Search among crystals of space group P3m1 that contain nitrogen for a target Young's modulus

Among 9 crystals of space group P3m1 that contain nitrogen, I searched for one with a Young's modulus within 7 GPa of 36 GPa, calculating the candidates one at a time with PET-OMat-S in UPET 0.3.1.

For each candidate, the formation energy is already known from earlier calculations. I collect these values in the following table.

```
candidate  formation energy (eV/atom)
WMo3N4                         -0.438
TiNbV2N4                       -1.169
ZnSnN2                          0.084
ZnSiN2                         -0.522
GaIn2As2N                      -0.060
GaIn2Sb2N                       0.181
InSbAsN                         0.352
ZnGeN2                         -0.065
HgSnN2                          0.675
```

I relied on a trend seen in earlier results for crystals of space group P3m1 that contain nitrogen: where the formation energy is higher, the Young's modulus mostly falls.

1. I started with ZnSiN2, which gives 228 GPa.
2. The result lies above the target, so the next candidate was GaIn2Sb2N, with a higher formation energy of 0.181 eV/atom. Its result is 45 GPa.
3. That is too high, so I turned next to a crystal with a higher formation energy: InSbAsN, whose formation energy is 0.352 eV/atom. It gives 32 GPa.

So this is the crystal that the search was meant to find, reached after three runs.